# Which of the crystals of space group Pnnm has the wanted band gap

Among 10 crystals of space group Pnnm, we look for a band gap of 0.797 eV, within 0.050 eV. Calculations with r2SCAN+rVV10 in VASP 6.6.1 handle one candidate at a time.

For every candidate, the mean atomic mass is already known:

| candidate | mean atomic mass (u) |
|---|---|
| RuAs2 | 83.64 |
| RuP2 | 54.34 |
| FeS2 | 39.99 |
| RuSe2 | 86.34 |
| FeTe2 | 103.68 |
| Mg2C3 | 16.93 |
| NiAs2 | 69.51 |
| RuSb2 | 114.86 |
| FeSe2 | 71.26 |
| WSb2 | 142.45 |

Among crystals of space group Pnnm, a higher mean atomic mass usually goes with a smaller band gap. The search uses this as a guide.

The search opens with Mg2C3. Its band gap is 1.931 eV. That is too high, so the next candidate should have a higher mean atomic mass. The choice is RuSe2, whose mean atomic mass is 86.34 u. It gives 0.806 eV. That result is close enough to the target of 0.797 eV. The search ends with this crystal.